The aim is to find, among 11 crystals of three elements, one with a minimum direct gap of 0.856 eV to within 0.100 eV. Candidates are calculated one after another using PBEsol+SOC in GPAW. The crystal structures were relaxed beforehand with PBEsol. For all candidates, the mean atomic mass is known already, as listed here.

```
candidate	mean atomic mass (u)
Mg2SeS (P3m1)	40
LaGaO3 (cubic perovskite)	51
KSnAs (P6_3mc)	78
GaAlP2 (P-4m2)	40
Rb2PdC2 (P-3m1)	60
AlBN2 (P3m1)	16
Al2InSb3 (P3m1)	89
AlBP2 (P-4m2)	25
VCu3Te4 (P-43m)	94
Al2InAs3 (Imm2)	66
ScBN2 (P3m1)	21
```

For crystals of three elements, earlier results indicate that the minimum direct gap is mostly smaller where the mean atomic mass is higher. This trend guides the choice.

First in line is Mg2SeS. Its calculated minimum direct gap is 2.618 eV. This is too high, so a crystal with a higher mean atomic mass comes next: KSnAs, whose mean atomic mass is 78 u. It gives 0.414 eV. From a straight line through the two latest points, a mean atomic mass of about 70 u is expected to meet the target. Next comes Al2InAs3, whose mean atomic mass of 66 u is the closest available, with a result of 0.946 eV. In total three runs were needed to find the crystal that was looked for.